Among 8 films that contain lead, we look for an electron affinity of 4.21 eV within 0.04 eV, calculating one candidate after another with HSE03 in VASP 6.6.1. All crystals entered the calculations in structures previously relaxed with PBEsol.

Earlier calculations already provide the band gap for every candidate, listed here.

```json
[
  {"candidate": "CdPbSeS(11-20)", "crystal structure": "R3m", "film": "6.1 Å", "band gap (eV)": 2.6},
  {"candidate": "Pb5TeSe2S2(11-20)", "crystal structure": "R-3m", "film": "4.3 Å", "band gap (eV)": 1.9},
  {"candidate": "Pb2TeS(110)", "crystal structure": "P4/mmm", "film": "9.4 Å", "band gap (eV)": 0.5},
  {"candidate": "Cd2SnPb2S5(11-20)", "crystal structure": "R3m", "film": "8.0 Å", "band gap (eV)": 1.8},
  {"candidate": "PbTe(001)", "crystal structure": "rock salt", "film": "9.6 Å", "band gap (eV)": 1.1},
  {"candidate": "Pb4SeS3(11-20)", "crystal structure": "R-3m", "film": "10.5 Å", "band gap (eV)": 0.3},
  {"candidate": "PbSe(001)", "crystal structure": "rock salt", "film": "15.3 Å", "band gap (eV)": 1.0},
  {"candidate": "Pb3SeS2(10-10)", "crystal structure": "P-3m1", "film": "7.3 Å", "band gap (eV)": 1.4}
]
```

In earlier results for films that contain lead, the band gap and the electron affinity mostly moved in opposite directions, with a larger band gap matching a smaller electron affinity. This informs which candidate comes next.

1. First, Pb3SeS2(10-10): the result is 4.03 eV.
2. The value is short of the target, so we pick PbTe(001), whose band gap is smaller at 1.1 eV. The calculation gives 3.60 eV.
3. With PbTe(001), the result moved away from the target despite its band gap. The band gap is therefore not all that counts, and we continue. Since the value is below the target, we turn to Pb4SeS3(11-20), with a smaller band gap of 0.3 eV. It returns 4.21 eV.

The result is close enough to 4.21 eV, and this crystal completes the search.